# Finding the pressure that gives AlCuAg (P3m1) the wanted lattice parameter a

Our goal here: a lattice parameter a of 2.7786 Å for AlCuAg (P3m1), within 0.0040 Å, by choosing the right pressure. All runs are done with PET-OMat-S in UPET 0.3.1. The settings we are able to run are 0, 3, 6 and 9 GPa, and no others.

The first run, at 0 GPa, gives 2.8546 Å. It helps to remember that pressure usually shortens the lattice parameters. Our value is too high, so 6 GPa is the next setting on the right side, and it gives 2.8042 Å.

A linear estimate from the last two runs points to about 9.0 GPa. We take 9 GPa, the closest available setting, and get 2.7804 Å. This value is close enough to the target, and we stop after three runs.